Problem: find the biaxial strain in the (10-10) plane for which the volume per atom of MgZnCd4S6 (P3m1) is 24.5 Å³, within 0.1 Å³. Method: calculations with r2SCAN, carried out in VASP 6.6.1. We are restricted to runs at -2.4, -1.2, 0, +1.2 and +2.4 %.

The search begins with a run at 0 %, which gives 24.0 Å³.
The value so far is too low. Since stretching a crystal usually gives it more volume, the next setting to try is +1.2 %, which gives 24.2 Å³.
From a straight line through the two latest points, the target should be near +3.0 %. At +2.4 %, the nearest possible setting, we get 24.5 Å³.
No more runs are needed, since this result is within the tolerance of the target.

The runs described so far are summarised in the following table, in the order they were made.

```
strain (%),volume per atom (Å³)
0,24.0
1.2,24.2
2.4,24.5
```